We require the pressure that brings the lattice parameter a of ReMoSe2S2 (P3m1) to 3.152 Å (tolerance 0.002 Å). Runs were made with VASP 6.6.1 at the PBE+D3(BJ) level. Runs are limited to 0, 1.5, 3 and 4.5 GPa, and no intermediate settings are available.

At 0 GPa the result is 3.184 Å. With the current result too high, the search moves to 1.5 GPa, because pressure usually shortens the lattice parameters. The new value is 3.167 Å. A straight line through the last two runs reaches the target at about 2.8 GPa. The nearest available setting is 3 GPa, which gives 3.152 Å. That is close enough to the target, and the search stops at this point.

All calculations referred to above are set out below in the order performed.

```
pressure (GPa),a (Å)
0,3.184
1.5,3.167
3,3.152
```